To determine at which strain along [100] under uniaxial stress the uniaxial stress of LaYPt4Si4 (Cmmm) comes to -0.48 GPa (within 0.07 GPa), we performed a series of PBEsol calculations with VASP. Runs can be carried out only at -1, -0.5, +0.5 and +1 %, with no intermediate settings.

At -1 %, the initial run returns -0.70 GPa.

So far the value is too low. It is known that more stretching needs more tensile stress, and the search therefore continues with +0.5 %, for which we obtain 0.34 GPa.

From a straight line through the last two points, the target should lie at roughly -0.68 %. The run at -0.5 %, the nearest setting available, yields -0.35 GPa.

No available setting reproduces -0.48 GPa within the tolerance. The results for the neighbouring settings -1 % and -0.5 % enclose the target, and the one for -0.5 %, -0.35 GPa, comes closest. Interpolating linearly between them places the target at about -0.69 %.